The aim is to find the strain along [1-100] under uniaxial stress giving ScAl2BiO6 (R3) a uniaxial stress of -2.53 GPa, accurate to 0.50 GPa. Each run is a PET-MAD-S 1.6+D3(BJ) calculation in UPET. Any answer must be taken from the settings that can actually be run, which are -1.6, -0.8, +0.8 and +1.6 %.

The search begins with a run at -1.6 %, giving -4.81 GPa. The current value is too low. It is known that more stretching needs more tensile stress, so -0.8 % is the sensible next step. The run at -0.8 % gives -2.34 GPa.

The result lies within the tolerance, which ends the search after two runs. Between the runs, the value would be exactly -2.53 GPa at about -0.862 %, by interpolation.